Goal: a band gap of 7.06 eV, within 0.20 eV, among 10 crystals that contain fluorine. One candidate per run, calculated with PBEsol in GPAW with local orbitals. Structure relaxation was done separately, with r2SCAN.

Known mean atomic mass for all candidates:

```
candidate	mean atomic mass (u)
CaHgF4 (P4/mmm)	52.8
CaHgF4 (P4/nmm)	52.8
CaF2 (fluorite)	26.0
K2PtF4 (P4/mmm)	49.9
ScOF (P2_1/c)	26.7
Sc2In2N3F3 (C2)	41.9
Sn2OF5 (C2/m)	43.6
BaGeF6 (R-3m)	40.5
Sc2In2As3F3 (C2)	60.1
Sc2In2Sb3F3 (C2)	74.2
```

Earlier results for crystals that contain fluorine indicate that those with a higher mean atomic mass mostly have a smaller band gap, and the search uses this.

The first candidate is BaGeF6, with a band gap of 5.74 eV. Since the value is too low, the next candidate is ScOF, whose mean atomic mass is lower (26.7 u). Result: 4.40 eV. ScOF runs against the heuristic: its result lies further from the target. Other factors than mean atomic mass matter, so the search continues. Next, with a lower mean atomic mass: CaF2 (26.0 u), giving 7.10 eV. With this crystal the target 7.06 eV is met, and the search ends after three runs.